Using revPBE in VASP 6.6.1, we search for the pressure that gives GaAl3N4 (Pm-3m) a density of 5.127 g/cm³, within 0.020 g/cm³. The settings available for the runs were 0, 4, 8 and 16 GPa, and no others.

At 0 GPa, the first calculation gives 4.826 g/cm³. The value so far is too low. Since pressure raises the density, the next setting should lie on the side that corrects this, so we try 8 GPa, which gives 4.983 g/cm³.

From the last two runs, a linear estimate gives about 15.3 GPa. We take the nearest available setting, 16 GPa, and obtain 5.126 g/cm³. With this result inside the tolerance, we can stop the search.